Calculations with r2SCAN in VASP are used to find the strain along [1-100] under uniaxial stress at which Zn3CdSe3S (R3m) has a uniaxial stress of -0.67 GPa, to within 0.10 GPa. Calculations are available for -2, -1, +1 and +2 % only.

At -2 %, the first run yields -1.39 GPa. It is known that more stretching needs more tensile stress. As the current value is too low, -1 % is run next and gives -0.68 GPa. This is within the tolerance, and the search is ended.